This search looks for the share of Ba replaced by Pb at which the lattice parameter a of BaSe (rock salt) equals 6.540 Å, to within 0.020 Å. All runs are done with PBEsol in VASP. A run can be set up at 0, 25, 50, 75 and 100 %, but not at any other setting.

The first setting is 100 %, and it gives 6.106 Å. The first result, from a setting at the edge of the range, falls short of the target. What is left lies on one side of that setting. The run with 50 % follows, and its result is 6.343 Å.

Drawing a straight line through the last two results puts the target near 8 %. The next run is at 0 %, the nearest setting available, and gives 6.550 Å. That lies within the tolerance around the target of 6.540 Å. The search stops here.

The runs above are gathered in one table, in the order of calculation.

| share replaced (%) | a (Å) |
|---|---|
| 100 | 6.106 |
| 50 | 6.343 |
| 0 | 6.550 |